### Finding the share of Cl replaced by Br that gives VCrCl6 (single layer) a chosen mean nearest-neighbour distance

For VCrCl6 (single layer), we search for the share of Cl replaced by Br at which the mean nearest-neighbour distance equals 2.33 Å within 0.01 Å. All runs use PBEsol in VASP. Only 0, 50, 83.3 and 100 % are available as settings for the runs.

The search begins at 100 %, which gives 2.48 Å. We start at the end of the available settings, and the value comes out too high. The remaining settings all lie on one side, so we take 50 % next and find 2.39 Å. The last two runs, joined by a straight line, reach the target near 17 %. The run at 0 %, the nearest setting, returns 2.33 Å. We accept this result, since it falls within the tolerance around the target 2.33 Å. The search ends after three runs.